# Finding a crystal with a set maximum zone-centre phonon frequency without LO shift among crystals of two elements

Among 15 crystals of two elements, we look for one with a maximum zone-centre phonon frequency without LO shift of 238 cm⁻¹ within 10 cm⁻¹. PBEsol+D3(BJ) calculations in SIESTA handle one candidate after the other. Earlier calculations supply these values of the mean nearest-neighbour distance for the candidates:

| candidate | structure | mean nearest-neighbour distance (Å) |
|---|---|---|
| GaAs | wurtzite | 2.443 |
| Bi3Sb | R3m | 3.036 |
| CdSe | zinc blende | 2.600 |
| ZnTe | zinc blende | 2.621 |
| Li2S | antifluorite | 2.424 |
| Na2S | antifluorite | 2.776 |
| GaN | wurtzite | 1.943 |
| InTe | P6_3/mmc | 2.798 |
| InP | zinc blende | 2.538 |
| GaP | wurtzite | 2.347 |
| MgI2 | R-3m | 2.896 |
| InSe | P6_3/mmc | 2.652 |
| HgSe | zinc blende | 2.659 |
| GaAs | zinc blende | 2.443 |
| HgTe | zinc blende | 2.815 |

This trend holds for crystals of two elements in earlier results: as the mean nearest-neighbour distance gets larger, the maximum zone-centre phonon frequency without LO shift mostly gets lower. It guides which candidate comes next.

We start with GaN, whose maximum zone-centre phonon frequency without LO shift comes out as 694 cm⁻¹. The result exceeds the target. We pick InTe, with a larger mean nearest-neighbour distance of 2.798 Å, and obtain 216 cm⁻¹. A linear estimate from the last two results places the target near a mean nearest-neighbour distance of 2.759 Å. The closest remaining candidate is Na2S, at 2.776 Å, which yields 229 cm⁻¹. This crystal meets the target, and the search ends.